Here is how I looked for the biaxial strain in the (001) plane that brings the density of Zn6Te3Se2S (Pm) to 5.406 g/cm³, within 0.020 g/cm³. All runs used PET-OMat-S in UPET 0.3.1. The setup allows runs at -3, -1.5, 0, +1.5 and +3 %, but not at any other setting.

The run at 0 % came first, with 5.168 g/cm³.
With the current value too low, and given that stretching a crystal usually lowers its density, the sensible next step was -3 %. It produced 5.397 g/cm³.
Since that falls inside the tolerance, no further runs were needed. In total it took two runs.